For Ba2TiSnO6 (Pmm2), the band gap depends on the biaxial strain in the (001) plane. The search seeks a band gap of 3.094 eV, within 0.020 eV. The calculations use the unnamed code with r2SCANh. The calculations used structures relaxed beforehand with PBE. Calculations are available only at -1.5, -0.75, 0, +0.75 and +1.5 %.

A first calculation at 0 % yields 3.193 eV.

The value is above the target. The direction is not yet known, so a second run follows at +0.75 %. The result is 3.083 eV. The result lies within the tolerance. No further runs were needed.